We're looking through 15 lanthanum vacancies for a defect formation energy of 12.4 eV, with a tolerance of 0.4 eV. The defect formation energy of each candidate is calculated with SevenNet-l3i5 in SevenNet 0.13.0 as we go. From earlier calculations we already know the maximum shift of a host atom of each candidate:

| candidate | crystal structure | defect | max. shift of a host atom (Å) |
|---|---|---|---|
| LaGa6Pd | P4/mmm | La vacancy, cell of 31 atoms | 0.2 |
| LaAlO3 | R-3c | La vacancy, cell of 39 atoms | 0.2 |
| La3Al11 | Immm | La vacancy (site 2 of 2), cell of 27 atoms | 0.1 |
| LaYCu2Sb4 | P4mm | La vacancy, cell of 31 atoms | 0.2 |
| LaTeCl | Pnma | La vacancy, cell of 23 atoms | 0.3 |
| La2CuO4 | Cmce | La vacancy, cell of 27 atoms | 0.6 |
| La3YO6 | P3m1 | La vacancy (site 1 of 3), cell of 39 atoms | 1.3 |
| LaOF | R-3m | La vacancy, cell of 23 atoms | 0.3 |
| La2O3 | Ia-3 | La vacancy (site 1 of 2), cell of 39 atoms | 0.5 |
| LaRhSi3 | I4mm | La vacancy, cell of 24 atoms | 0.1 |
| LaRu2Si2 | I4/mmm | La vacancy, cell of 24 atoms | 0.0 |
| La4InGe4Sn | P4/m | La vacancy, cell of 29 atoms | 0.1 |
| LaBr3 | P6_3/m | La vacancy, cell of 23 atoms | 0.2 |
| La4B2N5 | C2/m | La vacancy (10-fold site), cell of 32 atoms | 0.3 |
| LaTaO4 | C2/c | La vacancy, cell of 23 atoms | 0.7 |

Because earlier results for lanthanum vacancies show a larger maximum shift of a host atom mostly paired with a higher defect formation energy, the maximum shift of a host atom guides which candidate to try.

First up is the La vacancy in LaRhSi3, at 3.7 eV.

This undershoots. The search turns to the La vacancy in LaTaO4, whose maximum shift of a host atom is larger at 0.7 Å. The result is 12.3 eV.

So this is the crystal we were looking for.